### Value of pressure giving a required elastic constant C11 for CdS (wurtzite)

The elastic constant C11 of CdS (wurtzite) is to reach 95.3 GPa, within 0.8 GPa, by choice of the pressure. Runs use PBEsol in VASP 6.6.1. Calculations can be run at 0, 1.5, 3, 4.5 and 6 GPa only.

The first run, at 0 GPa, gives 86.0 GPa. Run one, at the limit of the range, gave too low a value, which leaves the settings on one side. Of these, 1.5 GPa is next and yields 91.0 GPa. By a straight line through the last two runs, the target lies near 2.8 GPa. At 3 GPa, the nearest available setting, the result is 95.0 GPa. This is within the tolerance. The search is complete after three runs.